## Searching among crystals that contain aluminium for a given effective electron mass

The goal is a crystal with an effective electron mass of 0.08 mₑ, within 0.01 mₑ, from among 10 crystals that contain aluminium. Each candidate is computed separately using MS2 in GPAW. Prior to the calculations, each structure was relaxed using PBEsol.

The table lists the minimum direct gap of each candidate, taken from earlier calculations.

| candidate | minimum direct gap (eV) |
|---|---|
| YAlN2 (P-4m2) | 2.563 |
| ScAlInN3 (P3m1) | 2.642 |
| ZnAl4CdO8 (F-43m) | 3.424 |
| Ga3AlAs4 (Pmm2) | 1.306 |
| YAlN2 (P3m1) | 2.648 |
| Ga3AlN4 (P-43m) | 2.507 |
| Lu2AlGaO6 (R3) | 4.440 |
| Al3AsP2 (P3m1) | 2.864 |
| AlCoO3 (R-3) | 2.740 |
| ScAlGa2O6 (R3) | 4.489 |

Among crystals that contain aluminium, a larger minimum direct gap has mostly gone with a larger effective electron mass in earlier results. The choice of candidates follows this.

The first candidate is YAlN2 (P-4m2). Its effective electron mass comes out as 0.28 mₑ. The result exceeds the target. The next candidate should have a smaller minimum direct gap, and Ga3AlN4, at 2.507 eV, is chosen. It yields 0.20 mₑ. This is too high, so a crystal with a smaller minimum direct gap is next: Ga3AlAs4, with 1.306 eV. It gives 0.08 mₑ. This is the crystal sought. The search ends after three runs.